For ScS (rock salt), the question was which pressure would bring the transverse speed of sound to 4.14 km/s, within 0.01 km/s. Runs with PBEsol in Quantum ESPRESSO were made to settle it. Only 0, 2.5, 5 and 7.5 GPa were open to calculation, so the answer had to be chosen from among these values.

The first run, at 0 GPa, gave 4.00 km/s.

With the first run at the end of the available range and its result too low, every remaining candidate lay on one side. We took 5 GPa next and obtained 4.14 km/s.

The value was within the tolerance of the target, which ended the search.